Using PBEsol calculations in VASP 6.6.1, one crystal at a time, we look among 13 crystals that contain sodium for a Debye temperature of 442.1 K, within 20.0 K. The mean atomic mass is already known for every candidate and is listed in the table below.

```
candidate           mean atomic mass (u)
NaLiS (P6_3/mmc)                    20.7
Na3LiH4 (Pm-3m)                     10.0
NaPF6 (Fm-3m)                       21.0
CsKNaAlH6 (F-43m)                   22.8
Rb2NaRhF6 (Fm-3m)                   41.1
Na2AuSn (F-43m)                     90.4
NaTl3 (Cu3Au type)                 159.0
Na4HgAs2 (R-3m)                     63.2
NaLiS2 (C2/m)                       23.5
Na4HI3 (Pm-3m)                      59.2
KNaTa2O6 (Amm2)                     52.0
RbNaBr2 (P4/mmm)                    67.1
NaYO2 (R-3m)                        36.0
```

Earlier results for crystals that contain sodium show that mean atomic mass and Debye temperature mostly move in opposite directions, so that a higher mean atomic mass tends to go with a smaller value of Debye temperature. We use this to guide the choice among the candidates.

1. For Na2AuSn, our first candidate, the result is 186.3 K.
2. The value lies below the target, so the next candidate should have a lower mean atomic mass. We take NaLiS2, with 23.5 u, and obtain 383.4 K.
3. Since the result is too low, we choose Na3LiH4, whose mean atomic mass of 10.0 u is lower. The calculation gives 593.1 K.
4. The straight line through the two latest results meets the target at a mean atomic mass of about 19.7 u. Among the remaining crystals NaLiS, with 20.7 u, is closest, and its result is 437.4 K.

This is the crystal we were looking for, and it took four runs to find it.